Pressure needed for a given lattice parameter c in Si6GeC7 (R3m)

Which pressure gives Si6GeC7 (R3m) a lattice parameter c of 65.7281 Å, to within 0.0400 Å? rev-vdW-DF2 runs in VASP settle this. Runs are possible only at the following settings: 0, 1.5, 3, 4.5 and 6 GPa.

A first run at 6 GPa yields 65.6485 Å. So far the value is too low, and pressure usually shortens the lattice parameters. Hence the next run uses 4.5 GPa. Result: 65.8599 Å. The search ends without a match. Between 4.5 GPa and 6 GPa the result passes through 65.7281 Å, but neither run falls within the tolerance. 6 GPa comes closest with 65.6485 Å, and a straight line between the two results suggests about 5.4 GPa.